**A target density among crystals that contain carbon**

Among 9 crystals that contain carbon, we look for a density of 13.70 g/cm³, within 0.40 g/cm³. Calculations with LDA in SIESTA handle one candidate at a time. Each candidate comes with a known mean atomic mass:

```
candidate   structure  mean atomic mass (u)
TaV3C4          P-6m2                  47.7
Li2Be2CS         P4mm                  12.7
KAlC2O6           R-3                  18.6
GePbCS            R3m                  81.0
ZrHf7C8          C2/m                  89.8
Mo2SiC           R-3m                  58.0
Si5C             P3m1                  25.4
Ta4NbWC2N4       Imm2                  90.0
Ti4WC2N3          R3m                  44.1
```

For crystals that contain carbon, the mean atomic mass and the density tend to rise together. Earlier results show that a higher mean atomic mass mostly means a higher density. The search follows that hint.

1. The first calculation is for Mo2SiC. It yields 7.68 g/cm³.
2. The result falls short. We turn to a crystal with a higher mean atomic mass: ZrHf7C8, at 89.8 u. Its result is 12.38 g/cm³.
3. That is too low, so the next candidate should have a higher mean atomic mass. The choice is Ta4NbWC2N4, whose mean atomic mass is 90.0 u. It gives 13.42 g/cm³.

This crystal matches 13.70 g/cm³ closely enough. The search is over.